### A prescribed electronic permittivity for Cs2LiYCl6 (Fm-3m) and the pressure required to reach it

Calculations with PBE, performed with Quantum ESPRESSO 7.5, are used to establish at which pressure the electronic permittivity of Cs2LiYCl6 (Fm-3m) comes to 3.10 within 0.02. The settings open to calculation are restricted to 0, 1.5, 3 and 6 GPa.

A first calculation is made at 1.5 GPa, giving 3.00. This falls short of the target, but one run alone does not reveal how the value responds to the setting. A second run at 6 GPa gives 3.27. A straight line through the last two runs reaches the target at about 3.2 GPa. The nearest available setting is 3 GPa, which gives 3.10. Since this falls within the tolerance, the search is complete, three runs having been made.